Our task is to find the biaxial strain in the (0001) plane at which WMoSeS3 (P3m1) has a mean nearest-neighbour distance of 2.4398 Å, within 0.0010 Å. Calculations with optB88-vdW, run in CP2K 2026.2, will answer it. We can carry out runs at -1, 0, +1 and +2 % and at no other settings.

The search opens with a run at 0 %, which gives 2.4467 Å. So far the value is too high. Physics gives a clear hint here: stretching a crystal usually moves its atoms apart. Following that hint, we move to -1 % and obtain 2.4396 Å. That is close enough to the target of 2.4398 Å, so we stop. Between the runs, interpolation gives about -0.97 % as the setting for exactly 2.4398 Å.